Which of 11 crystals of space group Pmma that contain tin has a density of 5.38 g/cm³, within 0.10 g/cm³? The density is calculated for one candidate at a time with MACE-MPA-0 in MACE. Known values of mean atomic mass for the candidates are as follows.

```
candidate  mean atomic mass (u)
Zr2TiSnO8                 39.75
HfSnO4                    60.20
AgAu3Sn4                 146.70
MgZnSnO4                  38.91
GeSn                      95.67
TiSnO4                    38.43
GeSnO4                    42.56
ZrSnO4                    45.66
SnSiO4                    35.13
ZnGeSnO4                  45.82
SrCaSn2O6                 46.11
```

Candidates are selected according to a trend among crystals of space group Pmma that contain tin: earlier results show that a higher mean atomic mass mostly goes with a higher density.

1. Starting with ZrSnO4, the result is 5.84 g/cm³.
2. The value is too high. TiSnO4 is calculated next, because its mean atomic mass of 38.43 u is lower. The result is 2.33 g/cm³.
3. Too low, so the search turns to a higher mean atomic mass, choosing GeSnO4 (42.56 u), which gives 5.61 g/cm³.
4. To lower the result, MgZnSnO4, with a lower mean atomic mass of 38.91 u, is calculated next: 5.37 g/cm³.

This meets the target of 5.38 g/cm³ within the tolerance, so the crystal is the one looked for.